The aim was to find the share of Pb replaced by Cd at which the bulk modulus of PbSe (rock salt) reached 53 GPa, within 1 GPa. Calculations with optB88-vdW in CP2K 2026.2 were used. Runs were possible only at 0, 25, 50, 75 and 100 %.

Run 1 was made at 0 % and gave 45 GPa. The search opened at an extreme setting. The value there was under the target, so the next run moved inward to 25 %, which yielded 47 GPa. A linear estimate from the last two runs put the target near 100 %. The run at 100 %, the closest setting available, gave 62 GPa. The last two results, joined by a straight line, pointed to about 55 %. The nearest setting was 50 %, which gave 50 GPa. Results at 50 % and 100 % lay above and below the target, so 75 % was chosen next, giving 55 GPa. The target, 53 GPa, was bracketed by 50 % and 75 % but not reached within the tolerance by either. Of the two, 75 % was closer and gave 55 GPa. On a straight line between the results, the target fell at about 65 %.